Which of 10 sheets that contain zirconium has an ionisation energy of 6.3 eV, within 0.1 eV? I calculate the ionisation energy with PBE+D3(BJ) in GPAW 26.7.0, one candidate at a time.

The table gives the band gap of each candidate, taken from earlier calculations.

```
candidate            form  band gap (eV)
Zr2TiSe3S3       2 layers          0.162
ZrSn2S6          2 layers          0.905
Zr2Hf3S10        2 layers          1.037
Zr2HfS6          2 layers          1.026
ZrCl2            3 layers          0.827
ZrHf2Se3S3       3 layers          0.508
ZrSn3Se8     single layer          0.243
ZrHf2Ti2S10      2 layers          0.522
ZrSn2Se6         2 layers          0.215
ZrHf2Se4S2       2 layers          0.498
```

My choice was guided by earlier results for sheets that contain zirconium. In these, a larger band gap mostly comes with a higher ionisation energy.

My first calculation is for ZrHf2Se3S3 and gives 5.7 eV.

The last result falls short, so I turn to ZrCl2, whose band gap of 0.827 eV is larger. This gives 4.0 eV.

Contrary to the rule of thumb, ZrCl2 took the value further from the target. The band gap clearly does not decide everything, and I go on. Since the value is below the target, I choose Zr2Hf3S10, whose band gap is larger at 1.037 eV. Its result is 6.3 eV.

This crystal meets the target of 6.3 eV, which ends the search.